We sought the strain along [001] under uniaxial stress at which Tl3SeO4F (I4/mcm) had a minimum direct gap of 2.73 eV, within 0.01 eV, and answered the question with PBEsol in VASP. Calculations could be performed at -1.2, 0, +1.2 and +2.4 %, and at these settings alone.

Starting at +2.4 %, the calculation gave 2.60 eV. The opening run sat at the limit of the available settings and fell short of the target. With every remaining setting lying on one side, 0 % followed and gave 2.69 eV. By a linear estimate through the last two points, the target lay at about -1.1 %. At -1.2 %, the nearest setting that could be used, the result was 2.73 eV. This lay within the tolerance of the target, and the search ended there after three runs.